Among 14 crystals of space group P3m1 that contain sulfur, we look for one with a mean nearest-neighbour distance of 2.65 Å, to within 0.01 Å. Calculations use PW91 in SIESTA 5.4.2, one candidate per run.

The mean atomic mass of each candidate is already known and listed below:

| candidate | mean atomic mass (u) |
|---|---|
| Mg8SeS7 | 31 |
| ZnHgS2 | 83 |
| Mg3ZnS4 | 33 |
| Cd2SeS | 84 |
| Zn2SeS | 60 |
| Zn8SeS7 | 52 |
| Mg3SeS2 | 36 |
| Mg4As2S | 40 |
| Hg3SeS2 | 124 |
| Hg2SeS | 128 |
| CdZnS2 | 60 |
| MgCdTeS | 74 |
| Cd3TeSeS | 96 |
| CdHgTeS | 118 |

Among crystals of space group P3m1 that contain sulfur, a higher mean atomic mass has mostly gone with a larger mean nearest-neighbour distance in earlier results, and this guides which candidate we try.

1. For Cd2SeS, the first crystal calculated, the mean nearest-neighbour distance is 2.59 Å.
2. The result is below the target, which points to a crystal with a higher mean atomic mass. For CdHgTeS, with a mean atomic mass of 118 u, the value obtained is 2.65 Å.

The value is within the tolerance, so the search ends with this crystal after two runs.